### Crystals of four elements screened for a given effective hole mass

An effective hole mass of 0.67 mₑ, within 0.05 mₑ, is looked for among 10 crystals of four elements. Candidates are calculated singly with PBE in CP2K 2026.2. Prior to these calculations, the structures were relaxed with PBEsol.

For reference, minimum direct gap is listed below for all candidates, taken from calculations made earlier.

| candidate | minimum direct gap (eV) |
|---|---|
| CaMgTi2O6 (I-42m) | 2.4 |
| HfAl2PbO6 (P4/mmm) | 3.0 |
| Sr2ZrSnO6 (P4/m) | 3.8 |
| Ca2ZrPbO6 (Fm-3m) | 3.0 |
| AlCuSn2P4 (I-4) | 0.7 |
| AlGaInSb3 (Cm) | 0.3 |
| Li2Ta2PbO7 (I4/mmm) | 3.0 |
| AlGa7As5P3 (Cm) | 0.9 |
| Al2GaInP4 (P3m1) | 1.2 |
| MgCdW2O8 (P2) | 3.2 |

Previous calculations on crystals of four elements mostly show a larger effective hole mass for those with a larger minimum direct gap. The search was guided accordingly.

First, AlGaInSb3 is tried, giving 0.06 mₑ. Since the value is too low, a larger minimum direct gap is looked for. Al2GaInP4 (1.2 eV) is chosen and gives 0.34 mₑ. The linear estimate from the last two results is a minimum direct gap of about 2.3 eV. The remaining candidate nearest to that is CaMgTi2O6, at 2.4 eV, and it gave 0.90 mₑ. Search outcome: no match. According to the guiding rule and the values computed so far, the wanted crystal should have a minimum direct gap in the range 1.2 eV to 2.4 eV. No candidate left untested falls within this range. The closest value, 0.90 mₑ, was given by CaMgTi2O6.